### Finding the biaxial strain in the (001) plane that gives MnCdSe2 (Cm) the wanted density

I want to know at which biaxial strain in the (001) plane the density of MnCdSe2 (Cm) comes to 5.275 g/cm³, within 0.008 g/cm³. To find out, I run PBEsol calculations in VASP. For this question, I am limited to -1.6, -0.8, 0, +0.8 and +1.6 %.

My first run is at -1.6 %. The result is 5.316 g/cm³. My result is too high at this point. Since stretching a crystal usually lowers its density, the next setting should be -0.8 %. It gives 5.272 g/cm³. This is within the tolerance, so the search ends here. Interpolating between the runs, I would reach exactly 5.275 g/cm³ at about -0.855 %.